# Screening crystals that contain phosphorus for a prescribed minimum direct gap

Among 11 crystals that contain phosphorus, one is to be found whose minimum direct gap equals 1.6 eV within a tolerance of 0.1 eV. The candidates are calculated one after another, with WC in FLEUR. Before the values were computed, the structures were relaxed with PBE. For all candidates, the mean atomic mass is known in advance. The values are as follows.

```
candidate,structure,mean atomic mass (u)
Al2AsP,P-4m2,40
B2PN,R3m,17
Zr2Co2SbP,R3m,76
BaCd2AsP,P4mm,94
Ga3InP4,R3m,56
InPS4,I-4,46
Al2PN,P-4m2,25
Al2GaInP4,P-4m2,45
SrMg2P2,P-3m1,40
Al2TlP3,I-4m2,59
GaIn2P3,P3m1,65
```

For crystals that contain phosphorus, earlier results indicate that the minimum direct gap is mostly smaller where the mean atomic mass is higher. This trend is used in choosing the next candidate. The first candidate is Al2AsP, and its minimum direct gap is found to be 1.4 eV. Since the result falls short of the target, the next candidate should have a lower mean atomic mass. Al2PN is chosen (25 u), and 1.6 eV is obtained. This result is within the tolerance of the target, so the search among the crystals is complete.